# The strain along [11-20] under uniaxial stress at which GaSe (R3m) reaches a target volume per atom

At which strain along [11-20] under uniaxial stress does the volume per atom of GaSe (R3m) come to 24.977 Å³? We accept results within 0.009 Å³. The calculations use rev-vdW-DF2 in VASP. The runs are limited to 0, +0.5, +1 and +1.5 %.

The first result, at 0 %, is 24.912 Å³.

It is known that stretching a crystal usually gives it more volume. The current value is too low, so the next setting was +1 %. This run gave 25.033 Å³.

Fitting a straight line to the last two runs, we expect the target at about +0.54 %. We run at +0.5 %, as close as we can get. The result is 24.974 Å³.

This is within the tolerance, and the search is finished.